At which share of Sb replaced by Bi does the volume per atom of InSb (zinc blende) equal 37.533 Å³, within 0.200 Å³? MACE-MPA-0 calculations in MACE are used to answer this. Runs are available at 0, 25, 50, 75 and 100 % and at no intermediate or further settings.

The run at 100 % is the first and gives 39.201 Å³.
The first run used a setting at one end of the available range, and the result was too high. Only settings on one side are therefore left, and 50 % was run next. It gave 37.666 Å³.
This meets the target within the tolerance. The search stops here, with two runs made in total.